For VNiPt (Imm2), we want the thickness of a film with (010) faces at which its surface energy equals 2.148 J/m² within 0.002 J/m². Runs with SevenNet-0 in SevenNet settle this. Calculations were possible only at 3.7, 5.5, 7.3 and 9.1 Å.

The first run, at 3.7 Å, gives 2.323 J/m². Our first run used the outermost setting there is, and the value it gave is too high. That leaves just one side to explore, so we move on to 5.5 Å, which yields 2.304 J/m².

Still short of the target after a step in the right direction, we move on to 9.1 Å and get 2.144 J/m². Between 5.5 Å and 9.1 Å the result crosses the target. At 7.3 Å, in that range, we get 2.148 J/m². That is close enough to the target of 2.148 J/m², and the search stops after four runs.